A density of 6.354 g/cm³, within 0.060 g/cm³, is the target for a search among 12 crystals with the rock-salt structure that contain arsenic. Each candidate is calculated in turn with PET-MAD-S 1.6 in UPET 0.3.1. Values of mean atomic mass, already known, are tabulated for the candidates below.

```
candidate  mean atomic mass (u)
GaAs                         72
CdAs                         94
ZrAs                         83
BAs                          43
TiAs                         61
GeAs                         74
InAs                         95
LaAs                        107
SnAs                         97
NbAs                         84
AlAs                         51
YAs                          82
```

The choice is guided by earlier results for crystals with the rock-salt structure that contain arsenic, in which a higher mean atomic mass mostly came with a higher density. For TiAs, the first candidate, a density of 5.874 g/cm³ is obtained. As the last value lies below the target, GaAs, with a higher mean atomic mass of 72 u, follows. It yields 6.366 g/cm³. This is the crystal that was looked for. The search is concluded after two runs.